For BaO (NiAs type), the pressure is varied until the volume per atom reaches 19.20 Å³, within 0.10 Å³. Each value comes from PET-OMAD-S in UPET. Only the settings 0, 4, 8, 12 and 16 GPa are available for runs.

Starting at 0 GPa, the result is 20.15 Å³. The current result is too high, and pressure lowers the volume per atom. The search therefore moves to 4 GPa and obtains 19.15 Å³. That is close enough to the target of 19.20 Å³, and no further runs are needed.